# Reaching a chosen density in W2Mo (Cmme) by adjusting biaxial strain in the (001) plane

We want to find the biaxial strain in the (001) plane at which W2Mo (Cmme) attains a density of 15.779 g/cm³, to within 0.030 g/cm³. This is done with a series of calculations using EAM in LAMMPS. The calculations, however, can only be carried out at 0, +1.2, +2.4 and +3.6 %, and at no other settings.

Starting at +3.6 %, we obtain 15.585 g/cm³.

The result up to this point is too low. It is known that stretching a crystal usually lowers its density, so the setting has to be shifted accordingly, and with +2.4 % the calculation gives 15.794 g/cm³.

This meets the target of 15.779 g/cm³ within the tolerance, and so the search is finished.